Which of 12 films that contain indium has an ionisation energy of 5.24 eV, within 0.10 eV? Candidates are calculated one by one with HSE06@PBE in GPAW. Structures come from an earlier relaxation with PBEsol.

Below, the band gap of each candidate, taken from earlier calculations.

| candidate | crystal structure | film | band gap (eV) |
|---|---|---|---|
| Ga4InN5(10-10) | – | 14 Å, In at the surface | 1.580 |
| InI(010) | – | 12 Å, In at the surface | 1.804 |
| AlInO3(11-20) | R3c | 5.2 Å | 3.130 |
| AlGa2In3As3P3(010) | Cm | 18.3 Å | 1.416 |
| LiInO2(100) | I4_1/amd | 6.5 Å | 3.220 |
| AlGa4InAs2P4(010) | Cm | 17.8 Å | 1.422 |
| InSb(110) | – | 12 Å, Sb at the surface | 1.071 |
| Ga5InP6(010) | Cm | 17.5 Å | 1.664 |
| AlInAs2(11-20) | R3m | 4.2 Å | 2.376 |
| InHO2(100) | Pmn2_1 | 6.6 Å | 3.389 |
| AlIn2N3(010) | Imm2 | 15.2 Å | 1.580 |
| AlGa3In2N6(10-10) | P31m | 4.9 Å | 1.854 |

Among films that contain indium, those with a larger band gap mostly have a higher ionisation energy, according to earlier results. The choice follows that. InHO2(100) comes first, with an ionisation energy of 8.05 eV. Above target, so InSb(110) is chosen for its smaller band gap of 1.071 eV. It yields 4.77 eV. Linear estimate from the last two results: a band gap near 1.403 eV. Of the remaining candidates, AlGa2In3As3P3(010), at 1.416 eV, comes nearest. Result: 5.20 eV. Done in three runs: this crystal is the one that was looked for.